### Screening crystals that contain indium for a given band gap

Which of 10 crystals that contain indium has a band gap of 0.57 eV, within 0.05 eV? The band gap is calculated with LDA in CP2K 2026.2, one candidate at a time. All structures used here come from an earlier relaxation with PBEsol. Each candidate's mean atomic mass is known beforehand:

| candidate | mean atomic mass (u) |
|---|---|
| Ga5InAs6 (Cm) | 76.1 |
| In2Ni3Bi2 (C2/m) | 117.7 |
| LaIn2Ni (Cmmm) | 106.8 |
| AlGaInN3 (C2/m) | 42.3 |
| Ga4InAs5 (R3m) | 76.8 |
| GaIn3As4 (Pmm2) | 89.2 |
| GaIn3P4 (P-43m) | 67.3 |
| Sc3InO6 (Pc) | 34.6 |
| YScIn2N4 (R3m) | 52.4 |
| Ga5InP6 (Pmm2) | 54.1 |

In previous results for crystals that contain indium, the band gap is mostly smaller when the mean atomic mass is higher. That trend guides which candidate to try. For GaIn3As4, the first candidate, the result is 0.00 eV. The result is too low. We move to a crystal with a lower mean atomic mass, Ga5InAs6 (76.1 u), which gives 0.00 eV. Too low, so a lower mean atomic mass is wanted next. GaIn3P4, with 67.3 u, gives 0.59 eV. This crystal is the one that was looked for, so the search stops here.